Which of these 11 crystals that contain selenium reaches a band gap of 1.5 eV (within 0.1 eV)? We check one candidate after another with HLE16 calculations in VASP. These calculations start from structures that had already been relaxed with PBEsol.

The mean atomic mass is already known for every candidate, as listed below.

```
candidate,mean atomic mass (u)
Au2SeC2SN2 (Pm),69.6
Li2HgSiTeSe3 (Cc),75.9
Ge4SeS3 (Pm),58.2
Cu2SeC2SN2 (Pm),36.3
Ag2SeC2SN2 (Pm),47.4
Ge4Te3Se (Pm),94.0
Ge8TeSe2S5 (Cm),64.2
Ge4Te2SeS (Cm),82.1
Li2SeC2SN2 (Pm),22.1
Li2HgSiTeSe3 (Cm),75.9
Ge4TeSeS2 (Pm),70.2
```

To choose among the candidates, we lean on earlier results for crystals that contain selenium. In those, a higher mean atomic mass mostly came with a smaller band gap.

1. Our first calculation is for Ag2SeC2SN2. The result is 3.9 eV.
2. To bring the value down, we choose a crystal with a higher mean atomic mass, namely Li2HgSiTeSe3 (Cc) (75.9 u). The result is 1.6 eV.

So this crystal matches within the tolerance, and the search stops here.